We want to find the pressure that brings the mean nearest-neighbour distance of MgGe2PbN4 (Cm) to 1.9150 Å, with a tolerance of 0.0020 Å, using PBE calculations in Quantum ESPRESSO 7.5. Only the settings 0, 2.5, 5, 7.5 and 10 GPa are open to calculation, so the search proceeds over this list alone.

Our first run is made at 0 GPa, and it gives 1.9451 Å.

So far the value is too high. Since pressure usually brings the atoms closer together, the next setting should lie on the side that corrects this, and we therefore try 5 GPa, which gives 1.9245 Å.

A linear estimate from the last two points puts the target at roughly 7.3 GPa, so the next run is at 7.5 GPa, the nearest setting we can use. It yields 1.9156 Å.

This is within the tolerance of the target, so the search ends here.